At which pressure does the lattice parameter c of Ti2CS (P6_3/mmc) reach 11.037 Å, within 0.006 Å? Calculations with LDA in VASP answer this question. At present, runs can be set up at 0, 2, 4 and 8 GPa only.

At 0 GPa, the first run gives 11.067 Å. Because pressure usually shortens the lattice parameters, a value that is too high calls for a move toward 4 GPa. The run there gives 11.006 Å. Drawing a straight line through the last two results puts the target near 2.0 GPa, so the next run is at 2 GPa. It gives 11.035 Å. The target of 11.037 Å is met within the tolerance, and no further runs are needed.